## Finding the thickness of a film with (11-20) faces that gives MoP (WC type) the wanted mean nearest-neighbour distance

The question here is at which thickness of a film with (11-20) faces the mean nearest-neighbour distance of MoP (WC type) reaches 2.4078 Å, within 0.0008 Å. I answer it with calculations using PBEsol in VASP. The calculations can be set up at 6.4, 8, 9.6 and 11.2 Å, and at no other settings.

The first run, at 8 Å, gives 2.3998 Å.

Too low so far. Since a single run gives no direction, a second one follows at 6.4 Å, with 2.3922 Å.

That moved away from the target. Going the other way, to 11.2 Å, gives 2.4079 Å.

This lies within the tolerance of the target, so the search ends here.